At which biaxial strain in the (001) plane does the in-plane stress of BN (zinc blende) reach -9.529 GPa? We allow a tolerance of 2.000 GPa and find the answer with PBEsol calculations in VASP. We cannot choose any setting we like here. The only ones we can run are -2, -1, +1 and +2 %.

To start, we run the calculation at +1 %. It gives 8.599 GPa.

The value so far is too high. We know that more stretching needs more tensile stress, so the next setting should lie on the side this points to. We try -1 %, which gives -9.245 GPa. Because this is within the tolerance, the search is finished after two runs.